For Si2GeN4 (R3m), I'm looking for the strain along [0001] under uniaxial stress that gives an electronic permittivity of 5.99 ± 0.01, using PBE in the unnamed plane-wave code. The settings we could run are -3, -1.5, 0, +1.5 and +3 %. Nothing in between was computed.

At 0 % the result is 5.83. The value is below the target, but one run says nothing about the slope. A second run at -3 % gives 5.74.

The result got worse, so the next run is on the other side, at +1.5 %, with 5.90. A straight line through the last two runs reaches the target at about +4.0 %. The nearest available setting is +3 %, which gives 5.99. That is within the tolerance, so the search stops here.